At which biaxial strain in the (0001) plane does the band gap of AlInO3 (R32) come to 4.263 eV, within 0.010 eV? Calculations with HSE06@PBE in GPAW answer this. All structures were first relaxed with PBEsol, and these relaxed structures were used here. At present, the runs are limited to -0.5, 0, +0.5 and +1 %.

The first run, at 0 %, gives 4.188 eV. The value is below the target. With only one run, the direction is not yet known, so +0.5 % is tried next and gives 4.106 eV. A linear estimate from the previous two runs gives about −0.46 %. Next comes −0.5 %, the nearest available setting, with 4.262 eV. This is within the tolerance, so the search ends here.